At which pressure does the lattice parameter c of Ru (hcp) come to 4.2966 Å, within 0.0030 Å? This was determined from GFN1-xTB calculations in tblite. Within this study, runs can be made at 0, 2.5, 5 and 10 GPa and at no other setting.

Starting from 0 GPa, we obtain 4.3496 Å.
At this stage the result was too high. It is known that pressure usually shortens the lattice parameters, so 2.5 GPa was chosen next, giving 4.3342 Å.
A straight line through the last two runs reaches the target at about 8.6 GPa. The nearest available setting, 10 GPa, gives 4.2951 Å.
This lies within the tolerance, and the search for 4.2966 Å ended after three runs.